**Choice of a crystal with a prescribed mean nearest-neighbour distance from crystals of space group C222**

This section looks among 10 crystals of space group C222 for one whose mean nearest-neighbour distance lies within 0.030 Å of 2.707 Å. Each candidate was calculated in turn with MACE-MPA-0 in MACE 0.3.16. Below, each candidate is listed with its mean atomic mass, which is already known.

| candidate | mean atomic mass (u) |
|---|---|
| Cd3Te2Se | 112 |
| SiSn | 73 |
| Ti3NbO8 | 30 |
| NbW2Si6 | 70 |
| HfTaGe2O8 | 53 |
| Cd2HgTe3 | 135 |
| Ti2Si3Ge | 42 |
| Al8CoNiIr2 | 60 |
| CuAg3Au8 | 164 |
| ZrHf2SiO8 | 50 |

Earlier results show a tendency among crystals of space group C222: a higher mean atomic mass mostly goes with a larger mean nearest-neighbour distance. This served as a guide for the choice.

1. A first calculation for Al8CoNiIr2 gave 2.501 Å.
2. With the result too low, a higher mean atomic mass was called for, and SiSn (73 u) came next, giving 2.689 Å.

This crystal is the one that was sought, and the search ended after two runs.